Search over pressure for a target lattice parameter a of In2TeS (R-3m)

Target: lattice parameter a of In2TeS (R-3m) equal to 4.150 Å, within 0.003 Å. The pressure needed is found from PBEsol calculations in GPAW. The available settings are limited to 0, 1, 2 and 4 GPa.

Starting at 0 GPa, a value of 4.168 Å is found. Because pressure usually shortens the lattice parameters, and the value obtained so far is too high, the search was moved to 2 GPa. This run gave 4.130 Å.

The last two runs, joined by a straight line, put the target near 0.9 GPa. At 1 GPa, the nearest available setting, 4.148 Å is obtained. This is within the tolerance, and the search ends.